Calculations with PBEsol in VASP 6.6.1 are used to determine the share of Te replaced by S at which the volume per atom of Bi2P2Te3 (C2/m) equals 24.58 Å³, within 0.20 Å³. It is assumed that runs are possible at 0, 33.3, 50 and 83.3 % and at no other settings.

A starting value of 23.94 Å³ is obtained at 83.3 %.

The first run is made at an extreme setting and yields a value that is too low. The remaining settings all lie on one side of it, so 33.3 % is chosen next. The result is 25.13 Å³.

A straight line through the last two runs reaches the target at about 56 %. The nearest available setting is 50 %, which gives 24.70 Å³.

This value is accepted, as it lies within the tolerance of the target.

For reference, every run is summarized below in the order of execution.

```
share replaced (%)  volume per atom (Å³)
83.3                               23.94
33.3                               25.13
50                                 24.70
```